Searching among crystals that contain selenium for a given band gap

Here the question is which crystal among 13 crystals that contain selenium reaches a band gap of 2.342 eV, within 0.090 eV. We calculate the band gap candidate by candidate with PBEsol+D3 in SIESTA.

For each candidate we already know the mean atomic mass, as listed below.

```
candidate    structure  mean atomic mass (u)
SnSe2        CdI2 type                    92
GaAg2BTeSe3         P1                    83
InCuSe2          P-4m2                    84
MgCd2Se3          P3m1                    81
Mg4CdSe4S         Imm2                    56
BiSe             P-3m1                   144
Mg3Zn3SeO5         R32                    36
SrSe         rock salt                    83
Na3LuCdSe4       P-43m                    75
Ga4SeS3             Cm                    57
Zn6Te3SeS2        P31m                    77
Cd5HgSeS5         P31m                    83
Zn2TeSe           P3m1                    84
```

Since earlier results for crystals that contain selenium show that those with a higher mean atomic mass mostly have a smaller band gap, we let the mean atomic mass guide our choice.

We begin the search with MgCd2Se3, obtaining a band gap of 1.158 eV.

Because the value is below the target, we look for a lower mean atomic mass and take Mg4CdSe4S (56 u). Its result is 2.254 eV.

This matches the target of 2.342 eV, so the search stops after two runs.